We searched among 15 crystals of space group Fm-3m for one with a mean nearest-neighbour distance of 2.6480 Å, within 0.0300 Å, calculating the mean nearest-neighbour distance with SevenNet-0 in SevenNet 0.13.0 for one candidate at a time.

For all candidates, the mean atomic mass is available in advance and is summarized below.

```json
[
  {"candidate": "TiRuPb2O6", "mean atomic mass (u)": 65.9},
  {"candidate": "Li3Bi", "mean atomic mass (u)": 57.4},
  {"candidate": "Ba2ScRuO6", "mean atomic mass (u)": 51.7},
  {"candidate": "Ce2ZrCoO6", "mean atomic mass (u)": 52.6},
  {"candidate": "Sr2CuSbO6", "mean atomic mass (u)": 45.7},
  {"candidate": "La2ZrCuS6", "mean atomic mass (u)": 62.5},
  {"candidate": "TaFePb2O6", "mean atomic mass (u)": 74.7},
  {"candidate": "SrGe2PbO6", "mean atomic mass (u)": 53.6},
  {"candidate": "KVAg2F6", "mean atomic mass (u)": 42.0},
  {"candidate": "Ca2TiPbO6", "mean atomic mass (u)": 43.1},
  {"candidate": "V3W", "mean atomic mass (u)": 84.2},
  {"candidate": "SrRu2SnO6", "mean atomic mass (u)": 50.4},
  {"candidate": "Ba2TiSnO6", "mean atomic mass (u)": 53.7},
  {"candidate": "Cs2LiMnC6N6", "mean atomic mass (u)": 30.2},
  {"candidate": "WMo3", "mean atomic mass (u)": 117.9}
]
```

The choice of candidates was guided by earlier results for crystals of space group Fm-3m, in which a higher mean atomic mass mostly goes together with a larger mean nearest-neighbour distance.

1. For the first candidate, Cs2LiMnC6N6, we obtain a mean nearest-neighbour distance of 1.6258 Å.
2. This is below the target, so we turned to a crystal with a higher mean atomic mass, namely V3W (84.2 u), which gives 2.6384 Å.

With agreement within the tolerance, this crystal is the one sought, found after two runs.